A value of the pressure is looked for at which the effective hole mass of Cs3Sb (Fm-3m) lies within 0.005 mₑ of 0.556 mₑ. The calculations are done in VASP 6.6.1 with PBEsol. It should be kept in mind that runs are possible at 0, 0.5, 1, 1.5 and 2 GPa and at no other settings.

At 1 GPa, the first run gives 0.583 mₑ. Since the value is too high and the right direction is not yet known, a second run is made at 0 GPa. This gives 0.645 mₑ. If a straight line is drawn through the last two results, the target is reached at about 1.44 GPa. The run is made at the nearest available setting, 1.5 GPa, and gives 0.558 mₑ. This is within the tolerance, so the search is complete.